Using RPBE in VASP 6.6.1, the mean nearest-neighbour distance of Li3Al2 (R-3m) is calculated at several values of the biaxial strain in the (0001) plane until it comes to 2.7872 Å, within 0.0020 Å. The calculations are limited to 0, +1, +2 and +3 %, and no other settings are possible.

Run 1 is at 0 %. It gives 2.7529 Å. The value so far is too low. Since stretching a crystal usually moves its atoms apart, the next setting should lie on the side that corrects this, so the next run uses +2 %. It gives 2.7858 Å. This is within the tolerance, so the search stops here.